### Finding the biaxial strain in the (0001) plane that gives LiGaS2 (P-3m1) a chosen mean nearest-neighbour distance

For LiGaS2 (P-3m1) I look for the biaxial strain in the (0001) plane at which the mean nearest-neighbour distance comes to 2.500 Å, within 0.004 Å, using PET-OMAD-S+D3(BJ) calculations in UPET 0.3.1. Runs are possible at -3, -1.5, 0, +1.5 and +3 %, and at no other settings.

I begin at -1.5 %, which gives 2.445 Å.

The current result is too low. I use the fact that stretching a crystal usually moves its atoms apart, so +1.5 % is the natural next step. It gives 2.482 Å.

A linear estimate based on the last two runs points to about +3.0 %. At +3 %, the nearest available setting, the result is 2.499 Å.

That is within the tolerance, so I stop here.

Here I summarise all of the runs above, keeping the order in which I made them.

```
strain (%)  mean nearest-neighbour distance (Å)
-1.5                                      2.445
1.5                                       2.482
3                                         2.499
```